At which strain along [100] under uniaxial stress does the mean nearest-neighbour distance of ZnPd (P4/mmm) reach 2.6758 Å, within 0.0004 Å? Calculations with MACE-MPA-0 in MACE 0.3.16 answer the question. Calculations are available only at -2, -1, 0, +1 and +2 %.

A first run at -2 % yields 2.6770 Å. The search began at the end of the range of settings, where the result came out too high. This leaves settings on one side only. With 0 % the calculation gives 2.6737 Å.

A straight line through the last two runs reaches the target at about -1.3 %. The nearest available setting is -1 %, which gives 2.6756 Å. This meets the target of 2.6758 Å within the tolerance, which ends the search.

The following table gives every run mentioned above, listed in the order they were made.

| strain (%) | mean nearest-neighbour distance (Å) |
|---|---|
| -2 | 2.6770 |
| 0 | 2.6737 |
| -1 | 2.6756 |